Among 13 films that contain tin, the workflow searches for one with a surface energy of 0.364 J/m² within 0.020 J/m². The surface energy is obtained from PBE calculations in VASP 6.6.1, one candidate at a time.

The following table gives the mean nearest-neighbour distance of the candidates, as obtained in earlier calculations.

| candidate | crystal structure | film | mean nearest-neighbour distance (Å) |
|---|---|---|---|
| Mg3SnPb2Se6(010) | C2/m | 12.4 Å | 2.6966 |
| BaSnS2(010) | P2_1/c | 18.7 Å | 2.7327 |
| ZnNiSn2(10-10) | P-3m1 | 14.7 Å | 2.5771 |
| Tl2CdSnTe4(100) | I-42m | 8.7 Å | 2.9864 |
| NiAuSn2(10-10) | P-3m1 | 10.9 Å | 2.6299 |
| CdSn2Te3(10-10) | P-3m1 | 11.6 Å | 2.9786 |
| Y2GaSn2As(010) | Amm2 | 4.4 Å | 2.8780 |
| CeSn3(111) | Cu3Au type | 10.9 Å | 3.2327 |
| SnSiO4(100) | P2_1 | 9.3 Å | 1.7014 |
| Ge4SnTe4S(11-20) | R3m | 8.4 Å | 2.7232 |
| Si2GeSnC2(010) | Cm | 5.2 Å | 1.9936 |
| AuPdSn2(10-10) | P-3m1 | 7.3 Å | 2.7280 |
| SnPb4Se5(11-20) | R-3m | 4.4 Å | 2.8321 |

For films that contain tin, earlier results indicate that the surface energy is mostly lower where the mean nearest-neighbour distance is larger. The search uses this to decide which candidate to try. For the first candidate, Ge4SnTe4S(11-20), the calculation gives 0.211 J/m². The result is below the target. The search therefore moves to a crystal with a smaller mean nearest-neighbour distance, ZnNiSn2(10-10) (2.5771 Å), which gives 0.745 J/m². From the last two points, a straight line predicts a mean nearest-neighbour distance of roughly 2.6813 Å. The nearest remaining crystal is Mg3SnPb2Se6(010), with 2.6966 Å. It yields 0.362 J/m². With this result inside the tolerance, the crystal is identified, and the workflow stops after three runs.